A search among crystals that contain molybdenum for a chosen mean nearest-neighbour distance

The task is to identify, from 11 crystals that contain molybdenum, a crystal whose mean nearest-neighbour distance equals 2.07 Å within 0.04 Å. I proceed candidate by candidate, calculating the mean nearest-neighbour distance with PBEsol in VASP 6.6.1. The table below gives the mean atomic mass of every candidate, which was known before the search began.

```
candidate              mean atomic mass (u)
Tl6Mo (Fm-3m)                         188.9
ZrTa2MoSi2 (Fmm2)                     100.9
Zr2Mo2CN (I-4m2)                       66.7
TiMo3 (Pm-3n)                          83.9
TaMoN (P3m1)                           97.0
TaNbMoC3 (Imm2)                        67.6
Ta2Mo (P-3m1)                         152.6
MoC2 (P6_3/mmc)                        40.0
W3MoSi5Ge3 (P4mm)                      83.8
CsMo2BO8 (P-3m1)                       38.6
TiAlMo (half-Heusler)                  56.9
```

To choose among the candidates, I rely on a trend seen in earlier results for crystals that contain molybdenum: where the mean atomic mass is higher, the mean nearest-neighbour distance is mostly larger as well.

The first candidate is CsMo2BO8, with a mean nearest-neighbour distance of 1.82 Å. Too low. The next choice is therefore Zr2Mo2CN, with a higher mean atomic mass of 66.7 u. Its result is 2.09 Å. Zr2Mo2CN meets the target of 2.07 Å with 2.09 Å, after two runs.